## Target volume per atom for SiO2 (Fd-3m): scan of strain along [111] under uniaxial stress

Which strain along [111] under uniaxial stress gives SiO2 (Fd-3m) a volume per atom of 16.843 Å³ within 0.020 Å³? Runs with PET-OMAD-S+D3(BJ) in UPET 0.3.1 answer this. Calculations can be run at -2.4, -1.2, 0, +1.2 and +2.4 % and at no other settings.

At 0 %: 17.038 Å³. −1.2 % comes next, because the value is too high and stretching a crystal usually gives it more volume. It yields 16.947 Å³. The last two runs, joined by a straight line, put the target near −2.6 %. At −2.4 %, the closest setting available: 16.853 Å³. The search is complete after three runs, as this result lies within tolerance.